The question is at which pressure the lattice parameter b of NbAl4Mo (F222) reaches 8.26 Å, within 0.02 Å. We answer it with MACE-MPA-0 calculations in MACE 0.3.16. Only the settings 0, 5, 10 and 15 GPa can be used here, so any value in between has to be judged from these runs.

Run 1 is at 0 GPa and yields 8.30 Å. The current value is too high, and pressure usually shortens the lattice parameters. This points to 5 GPa as the next setting. The run gives 8.19 Å. The target of 8.26 Å is bracketed by 0 GPa and 5 GPa, two neighbouring settings, and no available setting hits it within the tolerance. We report 0 GPa as the closest, at 8.30 Å. Drawing a straight line between the two results gives a crossing at about 1.8 GPa.